## Exercise: screening crystals of space group R-3m for a target maximum zone-centre phonon frequency without LO shift

Exercise: search 10 crystals of space group R-3m for a maximum zone-centre phonon frequency without LO shift of 737.0 cm⁻¹. The tolerance is 20.0 cm⁻¹. We calculate one candidate at a time with PET-OMat-S in UPET 0.3.1. The table lists the mean nearest-neighbour distance of each candidate. These values come from earlier calculations.

```
candidate    mean nearest-neighbour distance (Å)
Cu3Ru                                       2.57
Al2TeS                                      2.72
Mo2SiC                                      2.27
CoPd6Pt                                     2.65
LaMg2Pd9                                    2.76
SnSb2Te2Se2                                 2.97
VSn3S8                                      2.49
MnAl2Pt4Ru                                  2.58
Fe4Ni2Pt                                    2.39
Hf2Ti4C5                                    2.13
```

For crystals of space group R-3m, earlier results link the mean nearest-neighbour distance to the maximum zone-centre phonon frequency without LO shift. A larger mean nearest-neighbour distance mostly comes with a lower maximum zone-centre phonon frequency without LO shift. The search follows this trend.

A first calculation for LaMg2Pd9 yields a maximum zone-centre phonon frequency without LO shift of 286.4 cm⁻¹. The result falls short of the target. The next candidate should have a smaller mean nearest-neighbour distance. We take Mo2SiC, whose mean nearest-neighbour distance is 2.27 Å, and obtain 612.2 cm⁻¹. We are below the target. We therefore move to a smaller mean nearest-neighbour distance. The candidate Hf2Ti4C5 has 2.13 Å and gives 726.9 cm⁻¹. That is close enough to 737.0 cm⁻¹. This crystal is our answer.